Target: a surface energy of 1.271 J/m², within 0.070 J/m², among 10 films that contain tungsten. Method: PBE in Quantum ESPRESSO 7.5, one candidate per run. For each candidate, the table lists the mean nearest-neighbour distance obtained in earlier calculations.

<table>
<tr><th>candidate</th><th>crystal structure</th><th>film</th><th>mean nearest-neighbour distance (Å)</th></tr>
<tr><td>Ta2WMo2(100)</td><td>C2/m</td><td>13.1 Å</td><td>2.664</td></tr>
<tr><td>W3Mo2(010)</td><td>Fmmm</td><td>9.0 Å</td><td>2.682</td></tr>
<tr><td>AlWN2(11-20)</td><td>P3m1</td><td>7.5 Å</td><td>1.891</td></tr>
<tr><td>TiW(010)</td><td>Cmmm</td><td>11.4 Å</td><td>2.703</td></tr>
<tr><td>WMo3N2(010)</td><td>Imm2</td><td>4.2 Å</td><td>2.102</td></tr>
<tr><td>W2MoN3(10-10)</td><td>P-62m</td><td>8.6 Å</td><td>2.128</td></tr>
<tr><td>TiWN2(10-10)</td><td>P-3m1</td><td>9.9 Å</td><td>2.055</td></tr>
<tr><td>WMo4(100)</td><td>C2/m</td><td>12.9 Å</td><td>2.637</td></tr>
<tr><td>TaWN2(100)</td><td>Imm2</td><td>8.8 Å</td><td>2.140</td></tr>
<tr><td>WSi2(110)</td><td>I4/mmm</td><td>13.7 Å</td><td>2.556</td></tr>
</table>

For films that contain tungsten, earlier results suggest that the mean nearest-neighbour distance and the surface energy mostly rise together. Candidates with a larger mean nearest-neighbour distance are therefore expected to have a higher surface energy.

W3Mo2(010) is calculated first, and its surface energy is 3.107 J/m². Since the value is too high, the next crystal should have a smaller mean nearest-neighbour distance. The choice is AlWN2(11-20), at 1.891 Å, and it yields 1.260 J/m². With this the search is complete. This crystal meets the target of 1.271 J/m² within the tolerance.